Target: a mean nearest-neighbour distance of 2.6154 Å for SiSn (zinc blende), within 0.0010 Å, reached by adjusting the strain along [111] under uniaxial stress. Each run is an rSCAN calculation in VASP 6.6.1. No settings other than -1, 0, +1 and +2 % are available for runs.

At 0 %, the first result is 2.6096 Å. The value so far is too low. Since stretching a crystal usually moves its atoms apart, +1 % was run next. It gave 2.6122 Å.

A straight line through the two latest results meets the target at about +2.2 %. The setting +2 % is taken as nearest and gives 2.6148 Å. The target is reached within the tolerance, and the search is stopped.